# Searching crystals that contain zirconium for a chosen volume per atom

Which of 11 crystals that contain zirconium has a volume per atom of 23.198 Å³, within 0.400 Å³? We calculate the volume per atom with SevenNet-l3i5 in SevenNet 0.13.0, one candidate at a time.

Our starting point is the mean atomic mass of each candidate, listed below.

```
candidate,structure,mean atomic mass (u)
Sr2ZrTiO6,P4/mcc,41.03
ZrHf3S8,P-4m2,73.60
ZrHfW2Si2,P-62m,115.59
ZrSnSe3,R3m,89.37
ZrPbO4,I4_1/amd,60.40
ZrHfSe4,P2_1/m,97.60
ZrSi,rock salt,59.65
Ca4ZrO6,R-3c,31.59
Zr3Hf2O10,C2/m,52.71
Zr3Cu4Si2,P-62m,64.89
Ba2SrZr2Nb2O12,R-3m,48.55
```

Among crystals that contain zirconium, a higher mean atomic mass mostly goes with a larger volume per atom, according to earlier results. This guides our next pick. First we calculate ZrPbO4, which gives a volume per atom of 14.112 Å³. The value is too low. Next comes ZrHfSe4, whose mean atomic mass of 97.60 u is higher, and it gives 23.381 Å³. This crystal meets the requirement, and we end the search.